Locating a chosen elastic constant C11 among crystals with the half-Heusler structure

The search concerns 13 crystals with the half-Heusler structure, and the goal is an elastic constant C11 of 185 GPa, within 7 GPa. With SevenNet-0 in SevenNet 0.13.0, the candidates are calculated one at a time. As a starting point, the mean nearest-neighbour distance of each candidate is taken from earlier calculations and shown in the table.

| candidate | mean nearest-neighbour distance (Å) |
|---|---|
| HfCuSb | 2.817 |
| KInPd | 3.010 |
| LiMgBi | 2.862 |
| TiNiSn | 2.575 |
| TiNiGe | 2.460 |
| ScNiSb | 2.652 |
| AlCuRh | 2.465 |
| AlInHg | 2.922 |
| AlInAu | 2.768 |
| VFeBi | 2.581 |
| AlCuAu | 2.562 |
| NiPtSi | 2.403 |
| ZrCoP | 2.481 |

Previous results for crystals with the half-Heusler structure indicate that a larger mean nearest-neighbour distance mostly comes with a lower elastic constant C11. Candidates are chosen with this in mind. Calculated first, ScNiSb has an elastic constant C11 of 141 GPa. This is too low, so a crystal with a smaller mean nearest-neighbour distance comes next: AlCuAu, with 2.562 Å. It gives 107 GPa. The result for AlCuAu moved away from the target, against the rule of thumb, so the mean nearest-neighbour distance is evidently not all that counts. The search therefore continues. Since the value falls short of the target, the search moves to TiNiGe, whose mean nearest-neighbour distance of 2.460 Å is smaller. Its result is 189 GPa. With this result inside the tolerance, the search among the crystals stops here.